At which biaxial strain in the (0001) plane does the density of states near the Fermi level of MoP (WC type) come to 0.418 states/eV per atom, give or take 0.005 states/eV per atom? We answer this with PBEsol runs in VASP. The available settings are limited to -2.4, -1.2, 0, +1.2 and +2.4 %, and the answer must be sought among these.

The first run, at 0 %, gives 0.385 states/eV per atom.

Too low so far. To see which direction helps, a second run at +1.2 %: 0.415 states/eV per atom. That matches 0.418 states/eV per atom within the tolerance. Search finished.